The aim of this search is to find the biaxial strain in the (001) plane at which the volume per atom of Sr2TiNbO6 (P4/mmm) reaches 13.00 Å³, within 0.03 Å³. The question is answered with MACE-MPA-0 calculations in MACE 0.3.16. The calculations are possible at the settings -3, -2, -1 and 0 % and at no others.

The first calculation, at -1 %, gives 12.81 Å³. So far the value is too low. Since stretching a crystal usually gives it more volume, the next setting should lie on the side that corrects this, and 0 % was chosen. It gave 12.99 Å³. With this result the target of 13.00 Å³ is met within the tolerance, and the search ends.